Among 10 crystals that contain aluminium, we look for one with a formation energy of -0.276 eV/atom, to within 0.020 eV/atom. Each candidate is calculated in turn with PBEsol, using VASP. The following table shows the mean atomic mass, which is known for every candidate.

| candidate | structure | mean atomic mass (u) |
|---|---|---|
| TiAlCo8W2 | P3m1 | 76.17 |
| MgZn5Al4N8 | C2 | 31.73 |
| MnCr3AlGa | P4mm | 51.27 |
| AlGaIn2As3P | Pm | 72.76 |
| AlGa4InN6 | P3m1 | 42.06 |
| Al2In3SbP4 | Cm | 64.41 |
| Al2CuIr | P6_3mc | 77.43 |
| Mg2AlCuS4 | I-42m | 33.42 |
| Al3CoIr4 | P3m1 | 113.59 |
| Al6Ni5Pd | C2/m | 46.81 |

We are guided by earlier results for crystals that contain aluminium, in which those with a higher mean atomic mass mostly show a higher formation energy.

First we calculate AlGa4InN6 and obtain -0.625 eV/atom. The value falls short, so we go to AlGaIn2As3P, whose mean atomic mass of 72.76 u is higher. We obtain -0.283 eV/atom. The search is complete after two runs, since this crystal meets the requirement.